### Searching crystals that contain zinc for a target density

Among 8 crystals that contain zinc, one is sought whose density is 5.512 g/cm³ within 0.100 g/cm³. Calculations with PET-OMat-S in UPET 0.3.1 are run on one candidate after another.

The mean atomic mass of each candidate is known in advance and listed here.

```
candidate	mean atomic mass (u)
ZnO (wurtzite)	40.69
Mn3Zn2Tl (P4/mmm)	83.33
ErYZnCd (F-43m)	108.49
ZnAlGaO4 (R3m)	32.30
Zn7HgTe7Se (Pm)	101.90
ZnCu5 (P-3m1)	63.85
MgZn2CdS4 (Amm2)	49.46
Zn2GaInNi4 (Pmmm)	68.76
```

For crystals that contain zinc, the mean atomic mass and the density have mostly risen together in earlier results. So we pick candidates with that in mind.

For Zn7HgTe7Se, the first candidate, the calculation gives 5.704 g/cm³.

That is above the target. A crystal with a lower mean atomic mass should help, so Mn3Zn2Tl (83.33 u) is next, giving 8.738 g/cm³.

With Mn3Zn2Tl the result moved further from the target, so the mean atomic mass is only a rough guide. We continue. Since the result is too high, we turn to ZnO, which has a lower mean atomic mass (40.69 u). It gives 5.445 g/cm³.

This is the one. No further candidates are needed.